The target is a maximum gap near the Fermi level of 4.30 eV, within 0.08 eV, among 11 point defects in crystals that contain germanium. Calculations with GFN1-xTB in tblite were done for one candidate at a time. For each of the candidates, the distance to the site's neighbours is known from previous calculations. These values are given below.

| candidate | crystal structure | defect | mean distance to neighbours (Å) |
|---|---|---|---|
| Si4GeC5 | P3m1 | Sb-doped, cell of 40 atoms | 2.22 |
| GeC7 | P-43m | Sn-doped, cell of 64 atoms | 1.92 |
| Si3GeC4 | P-43m | Sb-doped, cell of 32 atoms | 2.12 |
| Si3Ge5 | P-43m | As-doped, cell of 32 atoms | 2.54 |
| Si3Ge6Sn | Cm | As-doped, cell of 30 atoms | 2.50 |
| GeSiC2 | R3m | In-doped, cell of 28 atoms | 2.25 |
| SiGe5 | Imm2 | B-doped, +1% biaxial strain in the (001) plane, cell of 30 atoms | 2.17 |
| Si4Ge5Sn | Imm2 | P-doped, cell of 30 atoms | 2.40 |
| SiGe | Pmm2 | As-doped, cell of 32 atoms | 2.48 |
| Si5GeN8 | R-3m | Ga-doped, cell of 28 atoms | 2.06 |
| Si5Ge6Sn | C2 | Ga-doped, cell of 48 atoms | 2.55 |

Among point defects in crystals that contain germanium, previous results show that the maximum gap near the Fermi level is mostly smaller where the distance to the site's neighbours is larger, so the choice was guided by the distance to the site's neighbours.

1. For the first candidate, As-doped Si3Ge5, the maximum gap near the Fermi level is 0.26 eV.
2. The result falls short of the target, so Sn-doped GeC7 was chosen for its smaller distance to the site's neighbours (1.92 Å). It gives 4.29 eV.

The result is within the tolerance of the target, which means this is the crystal being looked for. The search took two runs.